Biaxial strain in the (001) plane required for a target minimum direct gap of Y2C3N6 (C2/m)

The biaxial strain in the (001) plane is sought at which Y2C3N6 (C2/m) has a minimum direct gap of 2.896 eV within 0.006 eV. Each run is an r2SCAN calculation in the unnamed plane-wave code. The choice of setting is restricted to -2.4, -1.2, 0, +1.2 and +2.4 %.

First run: +2.4 %, with 3.013 eV. Since the first run, at an extreme setting, came out too high, only the settings on one side remain. Setting +1.2 % follows and gives 2.993 eV.

The last step fell short in the right direction, so -1.2 %, further on, comes next: 2.936 eV. The last two runs, joined by a straight line, reach the target at about -2.9 %. The run at -2.4 %, the nearest setting, yields 2.898 eV. The result is within the tolerance, so the search stops here, after four runs.